Which of 8 crystals of space group F-43m that contain nitrogen has a band gap of 1.88 eV, within 0.08 eV? The band gap is calculated with PBE in GPAW, one candidate at a time.

Earlier calculations give the volume per atom for every candidate, as listed below.

```
candidate  volume per atom (Å³)
Zr5SiN8                   12.77
ZrSi4GeN8                  9.67
TiSi4GeN8                  9.24
Si4GePbN8                  9.84
HfSi4GeN8                  9.67
Ge5SnN8                   10.84
SiGe5N8                    9.97
YFeNi4N8                  10.14
```

For crystals of space group F-43m that contain nitrogen, previous results suggest a simple guide: where the volume per atom is larger, the band gap is mostly smaller. The candidates are picked with this in mind.

For Ge5SnN8, the first candidate, the calculated band gap is 1.38 eV. That is too low, so the next candidate has a smaller volume per atom: YFeNi4N8, with 10.14 Å³. It gives 0.00 eV. Contrary to the rule of thumb, YFeNi4N8 takes the value further from the target. Clearly the volume per atom is not the only factor, and we go on. Since the result lies below the target, we turn to a crystal with a smaller volume per atom. This is TiSi4GeN8, at 9.24 Å³, and it gives 2.98 eV. That is too high, so the next candidate has a larger volume per atom: SiGe5N8, with 9.97 Å³. It gives 1.92 eV. With this result the search is complete, and this is the crystal that was looked for.